We search for the share of In replaced by Sc that brings the lattice parameter a of GaInO3 (P6_3/mmc) to 3.330 Å ± 0.002 Å. All runs use MACE-MPA-0 in MACE. Runs are possible only at 0, 25, 50, 75 and 100 %.

The search begins at 75 %, which gives 3.340 Å. This lies above the target. A second setting, 100 %, is tried to find the direction. The result is 3.330 Å. This is within the tolerance, so the search ends.